Identification of a crystal with a specified surface energy among films with (10-10) faces

The aim is to identify which of 8 films with (10-10) faces has a surface energy of 2.5 J/m², within 0.1 J/m². The surface energy is calculated for one candidate at a time with PBEsol in CP2K 2026.2.

Earlier calculations provide the mean nearest-neighbour distance for every candidate, as shown below.

| candidate | crystal structure | film | mean nearest-neighbour distance (Å) |
|---|---|---|---|
| NbN(10-10) | NiAs type | 7.7 Å | 2.1499 |
| Nb2CN(10-10) | P-3m1 | 10.4 Å | 2.1666 |
| WN(10-10) | wurtzite | 10.0 Å | 1.9810 |
| WB2(10-10) | P6_3/mmc | 10.1 Å | 1.9025 |
| YAl2N3(10-10) | P-3m1 | 13.4 Å | 1.9491 |
| RhPb(10-10) | P6/mmm | 6.5 Å | 2.7426 |
| CdPbSe2(10-10) | P6_3mc | 7.3 Å | 2.7066 |
| Sc5AlN6(10-10) | P31m | 5.4 Å | 2.0166 |

In earlier results for films with (10-10) faces, the mean nearest-neighbour distance and the surface energy mostly move in opposite directions: a larger mean nearest-neighbour distance goes with a lower surface energy. This trend is used in selecting the next candidate.

The search begins with Sc5AlN6(10-10), giving 1.6 J/m².

Being below the target, the result points to a smaller mean nearest-neighbour distance. For WB2(10-10) (mean nearest-neighbour distance 1.9025 Å), the calculation gave 3.6 J/m².

Joining the last two results by a straight line, the target corresponds to a mean nearest-neighbour distance of approximately 1.9653 Å. The calculation for WN(10-10), the nearest remaining candidate at 1.9810 Å, gave 1.4 J/m².

A straight line through the last two results put the target at a mean nearest-neighbour distance of about 1.9418 Å. Of the remaining candidates, YAl2N3(10-10) came nearest (1.9491 Å) and gave 2.5 J/m².

The target of 2.5 J/m² is thereby met within the tolerance, and this crystal is identified as the one sought.